Which of 10 crystals with the cubic perovskite structure has an effective electron mass of 0.320 mₑ, within 0.010 mₑ? We answer this by calculating the effective electron mass of one candidate after another with PBEsol in GPAW. The minimum direct gap of each candidate is known from earlier calculations and is listed below.

| candidate | minimum direct gap (eV) |
|---|---|
| CsCdF3 | 4.4 |
| YAlO3 | 3.4 |
| TaAgO3 | 2.1 |
| TiGeO3 | 2.1 |
| CsGeCl3 | 0.5 |
| NaCdF3 | 4.5 |
| CsCaF3 | 7.1 |
| CsPbCl3 | 1.7 |
| CsCaBr3 | 4.6 |
| BaSnO3 | 1.4 |

Among crystals with the cubic perovskite structure, a larger minimum direct gap mostly goes with a larger effective electron mass, according to earlier results. The search uses this trend.

As the first candidate, CsCaF3 has an effective electron mass of 0.442 mₑ.

The value is too high. We therefore turn to CsCaBr3, whose minimum direct gap is smaller at 4.6 eV, and obtain 0.327 mₑ.

This crystal is therefore the one sought, found after two runs.